Which of 10 crystals that contain nitrogen has a shear modulus of 86.1 GPa, within 5.0 GPa? Calculations with PET-OMat-S in UPET, one candidate at a time, can find out.

Each candidate's volume per atom has been calculated before, and the values are listed below.

```json
[
  {"candidate": "Ca3LiMgB3N6", "structure": "R-3m", "volume per atom (Å³)": 12.25},
  {"candidate": "SrGaNO2", "structure": "P4/mmm", "volume per atom (Å³)": 12.88},
  {"candidate": "Co2NCl", "structure": "P3m1", "volume per atom (Å³)": 12.88},
  {"candidate": "Al2Sb6PN7", "structure": "Cm", "volume per atom (Å³)": 16.97},
  {"candidate": "Hf3MoN4", "structure": "Imm2", "volume per atom (Å³)": 11.22},
  {"candidate": "ZrTi7N4", "structure": "Cm", "volume per atom (Å³)": 12.94},
  {"candidate": "Hf4TiCrC2N4", "structure": "Amm2", "volume per atom (Å³)": 11.32},
  {"candidate": "TiNbN", "structure": "P3m1", "volume per atom (Å³)": 13.17},
  {"candidate": "HfRu2N3", "structure": "P-3m1", "volume per atom (Å³)": 10.30},
  {"candidate": "Zr3CN", "structure": "R3m", "volume per atom (Å³)": 15.16}
]
```

Among crystals that contain nitrogen, a larger volume per atom has mostly gone together with a lower shear modulus in earlier results, and that pattern guides the search.

The search starts with Hf3MoN4, which gives 145.4 GPa. Too high, then. Next is ZrTi7N4, whose volume per atom of 12.94 Å³ is larger, and it yields 114.5 GPa. Going by a straight line through the last two results, the target should sit at a volume per atom of about 14.52 Å³. Next comes Zr3CN (15.16 Å³), giving 88.3 GPa. That matches the target of 86.1 GPa, so this crystal is the one sought.